The search concerned Hf2CoNi3Si4 (C222): at which strain along [100] under uniaxial stress would its mean nearest-neighbour distance be 2.3615 Å, within 0.0009 Å? It was carried out with MACE-MPA-0 in MACE. No settings other than -3, -2, -1 and 0 % could be used for the runs.

The search began at 0 %, where the value came out at 2.3794 Å. So far the result had been too high. It is known that stretching a crystal usually moves its atoms apart. The search therefore moved to -2 %, and this gave 2.3678 Å. The last two runs, joined by a straight line, pointed to about -3.1 %. The next run was therefore made at -3 %, the nearest setting available, and gave 2.3621 Å. It fell within the tolerance, so the search stopped at this point.